# Screening crystals that contain platinum for a target band gap

This search aimed to find, among 10 crystals that contain platinum, one whose band gap came within 0.040 eV of 0.309 eV. Each candidate was calculated in turn with LAK using VASP. Prior to these calculations, r2SCAN+D3(BJ) had been used to relax the crystal structures. Each candidate's mean atomic mass was available in advance and is shown in the table below.

```
candidate   structure  mean atomic mass (u)
HfPtTe4          P2/m                 147.3
TiPtTe4          P2/m                 125.6
Pt4TeSe4S3         Cm                 110.0
Pt2Sn2SeS7         Cm                  77.6
ZrPtSn2Se8       P2/m                  96.3
PtSnSe2S2        P3m1                  89.3
PtSe2       CdI2 type                 117.7
PtSeS            P3m1                 102.0
PtS2        CdI2 type                  86.4
Pt2Se3S          P2/m                 109.9
```

In selecting candidates, I relied on the trend found earlier for crystals that contain platinum: those with a higher mean atomic mass mostly showed a smaller band gap.

The calculation for PtSeS, the first candidate, gave 0.361 eV. As the result lay above the target, Pt2Se3S was taken next for its higher mean atomic mass of 109.9 u, and it gave 0.285 eV. This crystal met the target within the tolerance, which concluded the search after two runs.